Using SevenNet-0 in SevenNet, we look for the share of Co replaced by Cu at which Co3S4 (Fd-3m) reaches a density of 4.66 g/cm³, allowing 0.02 g/cm³ either way. The available settings are 0, 33.3, 66.7, 83.3 and 100 %, and no others can be run.

We start at 0 % and get 5.03 g/cm³. With the first run at one end of the range and its value too high, the remaining choices all lie on one side. Running 66.7 % gives 4.65 g/cm³. With that, the result is inside the tolerance and no further runs are needed.